Problem: at which pressure does the lattice parameter c of ZnGaS2Cl (P2/m) reach 7.35 Å, within 0.01 Å? I answer this with PBE calculations in GPAW 26.7.0. Only the following settings can be computed: 0, 1.5, 3 and 4.5 GPa.

A first run at 0 GPa yields 7.42 Å. The result is too high. I know that pressure usually shortens the lattice parameters, so the next setting is 1.5 GPa. It gives 7.40 Å. A linear estimate from the last two runs puts the target at about 5.3 GPa. I use the nearest setting, 4.5 GPa, and obtain 7.35 Å. Answer: 4.5 GPa. The value there, 7.35 Å, meets the target after three runs.